Dependence of the mean nearest-neighbour distance of W4MoC5 (Cm) on the strain along [010] under uniaxial stress

I looked for the strain along [010] under uniaxial stress at which the mean nearest-neighbour distance of W4MoC5 (Cm) reaches 2.1894 Å, within 0.0008 Å, by calculating it with r2SCAN in VASP. Only -3, -2, -1 and 0 % can be used as settings.

At -3 %, the first calculation yields 2.1832 Å. The value so far is too low. Since stretching a crystal usually moves its atoms apart, I moved to -2 %, which gave 2.1891 Å. The value is within the tolerance, so the search was complete after two runs.